Choosing the strain along [001] under uniaxial stress for MnFeCo5Pt (Pmmm) to reach a set volume per atom

Which strain along [001] under uniaxial stress gives MnFeCo5Pt (Pmmm) a volume per atom of 11.158 Å³, within 0.010 Å³? To find out, we ran PBEsol calculations in GPAW at several settings. The calculations are restricted to the following settings: -3.6, -2.4, -1.2 and 0 %.

The initial setting is −1.2 %, and it gives 11.240 Å³.

Because stretching a crystal usually gives it more volume, a result that is too high tells us which side of the range to try next. We therefore choose −2.4 % and obtain 11.158 Å³. This lies within the tolerance, which completes the search.